### Finding the pressure that gives Sr4CdHgGe2 (R-3m) the right lattice parameter c

The question is which pressure gives Sr4CdHgGe2 (R-3m) a lattice parameter c of 27.1367 Å, within a tolerance of 0.0400 Å. Each step is a calculation with PET-MAD-S 1.6, carried out in UPET 0.3.1. Because runs can only be performed at 0, 1, 2 and 4 GPa, the question comes down to choosing among these settings.

Starting at 2 GPa, the calculation returns 26.6785 Å. So far the result is too low. Physics offers a guide here: pressure usually shortens the lattice parameters. Following that hint, the next run uses 0 GPa and yields 27.1505 Å.

That falls inside the tolerance, which brings the search to a close. Judging by interpolation between the runs, exactly 27.1367 Å lies at around 0.06 GPa.